**Screening crystals that contain europium for a target elastic constant C11**

Which of these 12 crystals that contain europium has an elastic constant C11 of 173.1 GPa, within 8.0 GPa? The elastic constant C11 is calculated with MACE-MPA-0 in MACE, one candidate at a time. Earlier calculations give the mean nearest-neighbour distance of each candidate, listed below.

| candidate | mean nearest-neighbour distance (Å) |
|---|---|
| CaEu (WC type) | 3.91 |
| EuSe (rock salt) | 3.06 |
| EuZnCdP2 (P3m1) | 2.64 |
| SrEuTeSe (R3m) | 3.17 |
| EuZnSe2 (R-3m) | 2.83 |
| EuAgPdAs2 (P4/nmm) | 2.72 |
| Eu2TiSnO6 (P4/mmm) | 2.14 |
| Eu2TeO (R-3m) | 2.78 |
| EuZn2SeC (P3m1) | 2.31 |
| EuZnTe2 (R-3m) | 3.03 |
| EuSnSO2 (P4/mmm) | 2.33 |
| SrEu3O4 (Pm-3m) | 2.56 |

Earlier results for crystals that contain europium show that those with a larger mean nearest-neighbour distance mostly have a lower elastic constant C11. This helps decide which candidate to try next. The first candidate is EuZnCdP2, with an elastic constant C11 of 111.5 GPa. The result is below the target, so the next candidate should have a smaller mean nearest-neighbour distance. EuSnSO2, with 2.33 Å, comes out at 234.2 GPa. Drawing a straight line through the last two points, the target should sit near a mean nearest-neighbour distance of 2.48 Å. SrEu3O4 is nearest among those left, with 2.56 Å, and comes out at 170.2 GPa. So this is the crystal we were looking for.